Using GFN1-xTB in tblite, we searched for the biaxial strain in the (001) plane at which the density of C (diamond) came to 3.431 g/cm³, within 0.010 g/cm³. Calculations could be done only for the settings -1.5, 0, +1.5 and +3 %, and no values between or beyond these were available.

A first run was made at -1.5 %. It gave 3.666 g/cm³.

At this point the value was too high. From physics, stretching a crystal usually lowers its density. Following this, 0 % was run next and gave 3.583 g/cm³.

A straight line through the last two runs reached the target at about +2.7 %. The nearest available setting was +3 %, which gave 3.427 g/cm³.

Since this lay within the tolerance, no further runs were needed, and three runs had been made in total.